Among 14 crystals that contain arsenic we look for a crystal whose shear modulus is 44.37 GPa to within 2.00 GPa. Each candidate is calculated separately with PET-OMAD-S, using UPET 0.3.1.

The table below gives the volume per atom of every candidate, taken from earlier calculations.

| candidate | volume per atom (Å³) |
|---|---|
| Ga4As3N (P-43m) | 19.40 |
| GaIn4As5 (Cm) | 27.09 |
| SrAs (P-62m) | 29.90 |
| Al3InSb2As2 (P-4m2) | 27.25 |
| SrAl2As2 (P6_3/mmc) | 24.35 |
| Al3InSb3As (Pm) | 28.75 |
| B3Sb2As (Imm2) | 16.32 |
| InBSbAs (R3m) | 22.78 |
| Nb2BAs (P6_3/mmc) | 14.61 |
| B5Sb4As (R3m) | 16.97 |
| BaCaMg4As4 (P2/m) | 24.81 |
| Bi4SbAs3 (R3m) | 28.83 |
| In8AsP7 (Cm) | 25.85 |
| ZnHgAsBr (R3m) | 26.82 |

For crystals that contain arsenic, earlier results suggest that a larger volume per atom usually comes with a lower shear modulus, so the choice follows that trend. First, B3Sb2As is calculated, with a shear modulus of 76.09 GPa. Since the value exceeds the target, we turn to a crystal with a larger volume per atom, InBSbAs (22.78 Å³). Its result is 36.18 GPa. The last value is too low. Choosing a smaller volume per atom leads to Ga4As3N, with a volume per atom of 19.40 Å³, which gives 45.58 GPa. The search ends here after three runs: this crystal meets the target.